Target: a Debye temperature of 343.85 K within 10.00 K, among 12 crystals that contain oxygen. Each candidate was calculated individually with MACE-MPA-0 using MACE. The mean atomic mass of each candidate, known beforehand, is listed below.

| candidate | structure | mean atomic mass (u) |
|---|---|---|
| TiSnPb2O6 | Pmm2 | 67.70 |
| Li2O | antifluorite | 9.96 |
| BaZr2PbO6 | Pmm2 | 62.30 |
| RbLi6BiO6 | R-3m | 30.86 |
| SiGeO4 | F-43m | 27.45 |
| Ba2TiSnO6 | P4/mmm | 53.72 |
| BaSr2PbO | P4/mmm | 107.15 |
| Sn9Pb3O16 | C222 | 69.50 |
| Hf4ZnCdO10 | Amm2 | 65.73 |
| ZnO | zinc blende | 40.69 |
| SiSn3O8 | C2 | 42.68 |
| EuHfSO2 | P4/mmm | 78.90 |

For crystals that contain oxygen, earlier results indicate that the Debye temperature tends to be lower when the mean atomic mass is higher. This was used to select the next candidate. The calculation for TiSnPb2O6, taken first, yields 283.78 K. To raise the result, a candidate with a lower mean atomic mass was selected: BaZr2PbO6, with 62.30 u. It gives 414.54 K. Since the value exceeds the target, Hf4ZnCdO10 was taken next because of its higher mean atomic mass of 65.73 u. The result is 348.88 K. This crystal meets the criterion, and the search stops here.